To find the biaxial strain in the (100) plane that brings the minimum direct gap of TiSi2GeO8 (Immm) to 2.171 eV (within 0.004 eV), I ran a series of r2SCAN calculations in GPAW 26.7.0. The only settings I can do runs at are -2, -1, 0, +1 and +2 %.

At 0 % the first calculation gives 2.145 eV. The value is below the target, and with a single point I can't tell the direction, so I tried -2 % next, which gives 2.121 eV. The straight line through the last two results hits the target around +2.2 %. The closest setting is +2 %, and that gives 2.209 eV. The target lies between the results at 0 % and +2 %, so I tried +1 %, which is in between. It gives 2.172 eV. So +1 % does it, with 2.172 eV, close enough to 2.171 eV. It took four runs.